The biaxial strain in the plane normal to [001] at which the band gap of GaS (P6_3/mmc) reaches 1.23 eV, within 0.01 eV, is determined from calculations with PBEsol in the unnamed code. The set of settings for which runs are possible is limited to -2.89, -2.05, 0 and +0.85 %.

The first calculation, at 0 %, gives 1.29 eV. The result exceeds the target. The direction of change cannot be inferred from one run alone, so a second run is made at -2.05 %. It gives 1.37 eV. The last two runs define a straight line that meets the target near +1.54 %. The closest setting that can be used is +0.85 %, which gives 1.23 eV. The result therefore agrees with the target of 1.23 eV within the tolerance, so no further runs were made. In total, three runs were required.